For Ag (bcc), the pressure is varied until the change in volume per atom is within 0.200 % of −2.038 %. All runs use PBEsol in Quantum ESPRESSO 7.5. No runs are provided outside the set 2.5, 5, 7.5 and 10 GPa.

A first calculation at 10 GPa gives −6.813 %. After the first run, at a boundary setting, the value fell short of the target. The search continues on the one remaining side with 7.5 GPa, which yields −5.376 %. A straight line through the last two runs reaches the target at about 1.7 GPa. The nearest available setting is 2.5 GPa, which gives −2.014 %. This value meets the target within the tolerance, and the search is finished after three runs.